To find the biaxial strain in the (100) plane at which Cs2CdPbBr6 (P4/mmm) has a mean nearest-neighbour distance of 3.0412 Å (within 0.0030 Å), I ran a series of r2SCAN calculations in GPAW 26.7.0. The available settings are limited to -1.5, 0, +1.5 and +3 %, so the answer has to be taken from among these.

At 0 %, the calculation gives 3.0360 Å.

Because stretching a crystal usually moves its atoms apart, and the current value is too low, the appropriate next step is +1.5 %. The run there gives 3.0488 Å. The search ends without a suitable setting. The target of 3.0412 Å lies between the results for 0 % and +1.5 %, which are neighbouring settings, but neither result falls within the tolerance. The closer of the two is 0 %, with 3.0360 Å. A linear interpolation between the two results reaches the target at roughly +0.6 %.